Among 12 nitrogen-doped crystals, we look for one whose maximum gap near the Fermi level comes to 1.245 eV within 0.040 eV, calculating the maximum gap near the Fermi level with PBE+D3(BJ) in VASP for one candidate after another.

Previous calculations have already established the distance to the site's neighbours of the candidates, and these values are listed here.

```
candidate,crystal structure,defect,mean distance to neighbours (Å)
CaH2O2,P-3m1,"N-doped, cell of 30 atoms",1.0303
HgS,P3_221,"N-doped, cell of 24 atoms",2.1120
HfSe2,CdI2 type,"N-doped, cell of 27 atoms",2.0407
Ga4Se3S,P3m1,"N-doped, cell of 32 atoms",1.9615
ZrHfSe2S2,P3m1,"N-doped, cell of 24 atoms",2.0673
BiSbTe2S,R3m,"N-doped, cell of 35 atoms",2.7771
HfSnO4,P-3m1,"N-doped, cell of 24 atoms",2.1301
SnC,zinc blende,"N-doped, cell of 32 atoms",2.2121
HfS2,CdI2 type,"N-doped, +1.6% biaxial strain in the (0001) plane, cell of 27 atoms",2.0503
Sn2Se3S,P3m1,"N-doped, cell of 24 atoms",2.2159
GeSiC2,P-6m2,"N-doped, cell of 36 atoms",1.8156
HfSnS4,P-3m1,"N-doped, cell of 24 atoms",2.0613
```

Earlier results for nitrogen-doped crystals show that those with a larger distance to the site's neighbours mostly have a smaller maximum gap near the Fermi level. This guides the choice among the candidates. The first candidate is N-doped HfS2, whose maximum gap near the Fermi level comes out as 1.084 eV. The value is below the target, and the next candidate is therefore N-doped Ga4Se3S, whose distance to the site's neighbours of 1.9615 Å is smaller. Its result is 0.670 eV. Contrary to the rule of thumb, N-doped Ga4Se3S takes the result further from the target, which shows that the distance to the site's neighbours is not the only factor at work. We continue the search all the same. As the last result is too low, we move to N-doped GeSiC2, whose distance to the site's neighbours is smaller at 1.8156 Å, and obtain 1.238 eV. With this value inside the tolerance, the crystal in question has been found.